For Ga2InN3 (P3m1), the question is which biaxial strain in the (0001) plane gives a density of 6.30 g/cm³ within 0.01 g/cm³. It is answered with PET-OMAD-S+D3(BJ) calculations, run in UPET. Only the settings 0, +1, +2 and +3 % are available for runs.

A first run is made at 0 %. It gives 6.56 g/cm³. It is known that stretching a crystal usually lowers its density. As the value obtained so far is too high, the search moves to +1 %, and the result there is 6.47 g/cm³. A linear estimate from the last two results places the target near +2.9 %, so the next run is at +3 %, the closest setting. It gives 6.30 g/cm³. This is within the tolerance of the target, so the search ends after three runs.

The table below lists every run described above, in the order in which it was made.

| strain (%) | density (g/cm³) |
|---|---|
| 0 | 6.56 |
| 1 | 6.47 |
| 3 | 6.30 |